We seek, among 11 crystals that contain oxygen, a crystal with a density of 5.27 g/cm³. A deviation of 0.30 g/cm³ is accepted. Each candidate is calculated separately with RPBE, using VASP. Each candidate is listed with its mean atomic mass, which is known beforehand.

| candidate | mean atomic mass (u) |
|---|---|
| CoO (WC type) | 37.47 |
| Ag2O (Pn-3m) | 77.25 |
| NiO (rock salt) | 37.35 |
| PbO2 (rutile) | 79.73 |
| HfSiO4 (I4_1/amd) | 45.10 |
| ZnO (wurtzite) | 40.69 |
| HfO2 (Pca2_1) | 70.16 |
| Li2O (antifluorite) | 9.96 |
| CaO (rock salt) | 28.04 |
| HfO2 (P2_12_12) | 70.16 |
| CO2 (I-42d) | 14.67 |

We draw on earlier results for crystals that contain oxygen. In these, a higher mean atomic mass usually comes with a higher density. The search is guided accordingly.

The starting candidate is HfO2 (Pca2_1). The value obtained is 10.14 g/cm³. Too high. We move to a lower mean atomic mass and select CaO, with 28.04 u. There the value is 3.17 g/cm³. A straight line through the two latest results suggests a mean atomic mass of about 40.73 u. Since ZnO lies nearest, at 40.69 u, it is calculated next. The value is 5.26 g/cm³. This crystal meets the requirement, and the search ends.